Screening crystals that contain iron for a target elastic constant C33

One candidate at a time, the elastic constant C33 of 11 crystals that contain iron is calculated with PBEsol in VASP until one comes to 134.20 GPa within 8.00 GPa. The table sets out the volume per atom of every candidate, as known from earlier calculations.

```
candidate  structure  volume per atom (Å³)
SrFe2As2      I4/mmm                  17.4
CaFe2As2      I4/mmm                  15.8
Ga2FePt       P4/mmm                  13.0
FePdPt2       P4/mmm                  14.2
LaFe2P2       I4/mmm                  15.3
FeCoNi          I4mm                  10.6
FeCo4         I4/mmm                  10.5
FeNiSi4       P4/mmm                  12.7
Ga2FeAu       P4/mmm                  14.0
BaFe2As2      I4/mmm                  19.0
YFeNiSi2       I-4m2                  14.4
```

Among crystals that contain iron, a larger volume per atom has mostly gone with a lower elastic constant C33 in earlier results. The choice follows this. The first candidate is SrFe2As2, with an elastic constant C33 of 76.88 GPa. The result falls short, so a smaller volume per atom is tried: CaFe2As2, at 15.8 Å³, gives 127.20 GPa. The search ends with this crystal, which meets the target after two runs.